Screening of crystals that contain indium for a target value of minimum optical phonon frequency

This search concerns 11 crystals that contain indium, of which one with a minimum optical phonon frequency within 2.00 cm⁻¹ of 63.94 cm⁻¹ is to be found. Each candidate is evaluated separately in the unnamed plane-wave code with PBEsol.

The table below lists the volume per atom of the candidates, as determined in earlier calculations.

| candidate | structure | volume per atom (Å³) |
|---|---|---|
| Al2In4As5P | P3m1 | 25.84 |
| AlGa3InSb5 | R3m | 29.87 |
| InSbAsN | P3m1 | 22.29 |
| ZnInCuSe3 | Cm | 23.50 |
| Sc4GaInN6 | Pm | 11.12 |
| GaIn3 | Cmmm | 23.67 |
| ScInCu2O4 | C2/m | 13.13 |
| Al2InP3 | P3m1 | 22.01 |
| InAs | NiAs type | 22.89 |
| InAu4 | P-6m2 | 18.04 |
| Th2In | I4/mcm | 29.36 |

The choice of candidates is guided by earlier results for crystals that contain indium, in which a larger volume per atom mostly goes with a lower minimum optical phonon frequency. The search begins with InAu4, giving 18.09 cm⁻¹. Being below the target, the result points to a smaller volume per atom. For Sc4GaInN6 (volume per atom 11.12 Å³), the calculation gave 92.54 cm⁻¹. A linear estimate from the last two points places the target near a volume per atom of 13.78 Å³. The closest remaining candidate is ScInCu2O4, at 13.13 Å³, which yielded 65.21 cm⁻¹. This crystal reproduces 63.94 cm⁻¹ within the tolerance and is therefore the one that was looked for.